**Search over thickness of a film with (001) faces for a chosen electron affinity in MgO (rock salt)**

For MgO (rock salt), the thickness of a film with (001) faces giving an electron affinity of 1.583 eV within 0.020 eV is sought by calculation (PBEsol, GPAW). The calculations can be done at 4.2, 6.3, 8.4 and 10.5 Å and at no other settings.

Starting at 6.3 Å, the result is 1.738 eV. Above target. To find the direction, a second run at 10.5 Å: 1.593 eV. Search complete after two runs: 10.5 Å, with 1.593 eV.